Task: find which of 12 crystals of space group P-4m2 has an effective electron mass of 0.26 mₑ within 0.02 mₑ, calculating the effective electron mass with PBEsol in Quantum ESPRESSO 7.5 for one candidate at a time.

Minimum direct gap for each candidate, from earlier calculations:

| candidate | minimum direct gap (eV) |
|---|---|
| Zr3TiO8 | 2.4 |
| ZnCd3S4 | 1.1 |
| Zr2HfSnO8 | 2.5 |
| Cd3HgS4 | 0.5 |
| TiSi3C4 | 1.3 |
| AlAgTe2 | 0.5 |
| CsMgAgSe2 | 0.6 |
| Al4AsP3 | 1.4 |
| Zn4Te3Se | 1.1 |
| ScBN2 | 0.5 |
| CsTiCuN2 | 1.0 |
| GePbC2 | 0.4 |

The choice is guided by earlier results for crystals of space group P-4m2: a larger minimum direct gap mostly means a larger effective electron mass.

First: Cd3HgS4, giving 0.07 mₑ. Too low. Next is CsTiCuN2, whose minimum direct gap is larger (1.0 eV). Result: 0.57 mₑ. Linear estimate from the last two results: minimum direct gap about 0.7 eV. Closest remaining: CsMgAgSe2 at 0.6 eV, result 0.12 mₑ. After three runs, the search ends without a match for 0.26 mₑ. By the results and the guiding rule, the minimum direct gap should fall between 0.6 eV and 1.0 eV. No untried candidate has a minimum direct gap there. The nearest result was that of CsMgAgSe2, at 0.12 mₑ.